# Searching among films that contain tin for a chosen ionisation energy

There are 9 films that contain tin to choose from, and the target is an ionisation energy of 6.9 eV, within 0.1 eV. Each candidate gets its own PBEsol calculation in GPAW 26.7.0. For every candidate, the mean nearest-neighbour distance is known from previous calculations:

```
candidate          crystal structure                    film  mean nearest-neighbour distance (Å)
Zn2GeSn2O8(100)                 C2/m                  10.4 Å                               1.9372
Cu2SnS3(010)                      Cc                  11.4 Å                               2.2825
MgSn2Br6(10-10)                P-31m                  18.5 Å                               2.7265
Ti3Sn3Te2S10(110)                  –  8 Å, Te at the surface                               2.4219
Sn2SeS(100)                   Pmn2_1                   8.2 Å                               2.6209
GeSnTe2(110)                  P4/mmm                   6.1 Å                               2.7793
Sn2PbSe2S(10-10)               P-3m1                  10.9 Å                               2.7692
GeSn2Te2S(11-20)                P3m1                   8.4 Å                               2.7020
Ge3Sn3S4O8(001)                    –   8 Å, S at the surface                               1.9948
```

Among films that contain tin, a larger mean nearest-neighbour distance has mostly gone together with a lower ionisation energy in earlier results, and that pattern guides the search.

1. The first candidate is GeSnTe2(110), and its ionisation energy comes out as 4.0 eV.
2. To bring the value up, a crystal with a smaller mean nearest-neighbour distance is chosen: Zn2GeSn2O8(100), at 1.9372 Å. It gives 7.3 eV.
3. A linear estimate aims at a mean nearest-neighbour distance of about 2.0393 Å, and Ge3Sn3S4O8(001), at 1.9948 Å, is the nearest candidate remaining. It gives 6.2 eV.

In the end, no crystal turned up. Between 1.9372 Å and 1.9948 Å is where the mean nearest-neighbour distance of the sought crystal ought to fall, according to both the rule behind the search and the values obtained so far, but every candidate not yet tried lies outside that band. The best near miss was Zn2GeSn2O8(100), at 7.3 eV.